Finding the right biaxial strain in the (0001) plane for a target elastic constant C11 in MgZnO2 (P3m1)

My question here is simple: what biaxial strain in the (0001) plane brings the elastic constant C11 of MgZnO2 (P3m1) to 193 GPa, give or take 1 GPa? To find out, I ran PBEsol calculations in Quantum ESPRESSO 7.5. Only the following settings could be computed: -1.5, -0.75, 0, +0.75 and +1.5 %.

I began with 0 %, which gives 198 GPa. That is too high, and one run does not tell me which way to go, so I tried +0.75 % next. It gives 196 GPa. Drawing a straight line through the last two results, I expect the target near +1.88 %. I ran the closest available setting, +1.5 %, and got 193 GPa. This falls within the tolerance, and I stopped there.

The following table collects each of the runs mentioned so far, from first to last.

```
strain (%),C11 (GPa)
0,198
0.75,196
1.5,193
```